### Strain normal to the plane of Sr2HfTiO6 (Pmm2) as a function of biaxial strain in the (001) plane

This entry determines the biaxial strain in the (001) plane at which Sr2HfTiO6 (Pmm2) attains a strain normal to the plane of 3.48 %, within a tolerance of 0.30 %. The calculations use r2SCAN and were run in VASP. Calculations can be performed only at the following settings: -3, -1.5, +1.5 and +3 %.

A first calculation at +1.5 % yields −0.91 %.

At this stage the result is too low. It is known that a crystal that is stretched in a plane usually gets thinner across it, and the search therefore moves to −1.5 %, where the value is 1.31 %.

On a linear estimate from the preceding two runs, the target should be met near −4.4 %. The next run is at −3 %, the nearest setting available, and gives 3.63 %.

The deviation from the target is within the tolerance, and the search ends here.